# Sb2S3 (Pnma): finding the biaxial strain in the (001) plane that gives a chosen minimum direct gap

At what biaxial strain in the (001) plane does the minimum direct gap of Sb2S3 (Pnma) reach 1.28 eV, within 0.02 eV? Calculations with r2SCAN+D4 in the unnamed plane-wave code answer this question. The settings open to calculation are 0, +1.5, +3 and +4.5 %.

The search starts at 0 %, where the value is 1.63 eV. The opening run sat at one end of the range of settings. Its value is too high. This leaves only the settings on one side. The search continues with +1.5 %, which yields 1.57 eV.

A further step in the same direction is needed. The run at +3 % gives 1.41 eV. The last two runs define a straight line. It meets the target at roughly +4.2 %, so the next run is at +4.5 %. The value is 1.27 eV. With this result the target is met within the tolerance. In total the search took four runs.